Selecting crystals that contain silver by effective electron mass

This entry searches 11 crystals that contain silver for an effective electron mass of 0.261 mₑ within 0.007 mₑ. Each candidate is calculated in turn with HSE06 in the unnamed plane-wave code. The geometries were relaxed with r2SCAN prior to these calculations.

Known minimum direct gap of the candidates, from earlier calculations:

| candidate | structure | minimum direct gap (eV) |
|---|---|---|
| Cu2AgPSe4 | I-42m | 1.250 |
| MgAg2SnSe4 | I-42m | 1.016 |
| Ag3PS4 | I-42m | 2.459 |
| AgC2N3 | Cmcm | 4.550 |
| MgAg2SnS4 | I-42m | 1.641 |
| CdAg2GeSe4 | I-42m | 0.846 |
| BeAg2SnSe4 | I-4 | 1.418 |
| GaAgO2 | P3m1 | 2.799 |
| CdAg2SiSe4 | I-42m | 1.429 |
| GaAgSnS4 | I-4 | 2.600 |
| ZnAg2GeTe4 | I-4 | 0.872 |

Within crystals that contain silver, earlier data link a larger minimum direct gap with a larger effective electron mass in most cases. This guides the choice, and the rule is not applied beyond crystals that contain silver.

1. The search begins with MgAg2SnS4, whose effective electron mass comes out at 0.219 mₑ.
2. The result falls short of the target. Next is Ag3PS4, whose minimum direct gap is larger at 2.459 eV, and it gives 0.239 mₑ.
3. Below target, so a larger minimum direct gap is needed. GaAgO2, at 2.799 eV, gives 0.273 mₑ.
4. Drawing a straight line through the last two results gives a minimum direct gap near 2.679 eV. GaAgSnS4, with 2.600 eV, is the closest left and gives 0.258 mₑ.

This crystal is the one sought, and the search ends after four runs.